**Effect of strain along [111] under uniaxial stress on the volume per atom of Si (diamond)**

Target: a volume per atom of 20.670 Å³ for Si (diamond), within 0.020 Å³. Setting varied: strain along [111] under uniaxial stress. Method: PBE in ABINIT. Values are available at -1.6, -0.8, 0, +0.8 and +1.6 %. Other settings have no entries.

The search begins at 0 %, with a result of 20.448 Å³. The current value is too low. The next setting is +0.8 %, because stretching a crystal usually gives it more volume. The result is 20.557 Å³.

Drawing a straight line through the last two results puts the target near +1.63 %. The closest setting we can use is +1.6 %. The result is 20.667 Å³. The target is met within the tolerance. The search ends after three runs.

Below is the full list of runs, in the order they were made.

```
strain (%)  volume per atom (Å³)
0                         20.448
0.8                       20.557
1.6                       20.667
```